We search 8 crystals that contain germanium for one with a density of 14.40 g/cm³ within 0.20 g/cm³, calculating the density with LDA in GPAW 26.7.0 for one candidate at a time.

For every candidate, the mean atomic mass is already known and appears in the following table.

```
candidate          mean atomic mass (u)
SiGeO4 (I-4)                      27.45
GeBiSbSe4 (I-4m2)                102.75
TiTaSiGe (Pm)                     82.38
GeSn2C (Pmn2_1)                   80.52
TiTaGe2 (Amm2)                    93.52
PtIrGe2 (Pmn2_1)                 133.14
GaGeBiS4 (I-4m2)                  68.51
Si3Ge4Sn (P3m1)                   61.69
```

We rely on earlier results for crystals that contain germanium, in which a higher mean atomic mass mostly accompanies a higher density, to select among the candidates.

1. For GaGeBiS4, the first candidate, we obtain a density of 5.52 g/cm³.
2. This is too low, so we turn to a crystal with a higher mean atomic mass: PtIrGe2, with 133.14 u, gives 14.39 g/cm³.

With this result, the search finds the crystal that matches the target of 14.40 g/cm³.